This search targets a volume per atom of 27.85 Å³, within 0.20 Å³, for InTe (rock salt). The variable is the pressure, and PET-OMat-S calculations in UPET supply each value. Runs are available at 0, 1.5, 3, 4.5 and 6 GPa and at no other settings.

The search starts at 0 GPa, where the result is 31.15 Å³. The search now has a value that is too high. Because pressure lowers the volume per atom, it turns to 1.5 GPa, and this run produces 30.17 Å³.

A linear estimate places the target at about 5.1 GPa. Taking the nearest available setting, 4.5 GPa, we obtain 28.49 Å³. The two most recent runs define a straight line that meets the target at about 5.6 GPa. The run at 6 GPa, the nearest available setting, gives 27.87 Å³. At 6 GPa the calculation yields 27.87 Å³, close enough to 27.85 Å³, so four runs suffice.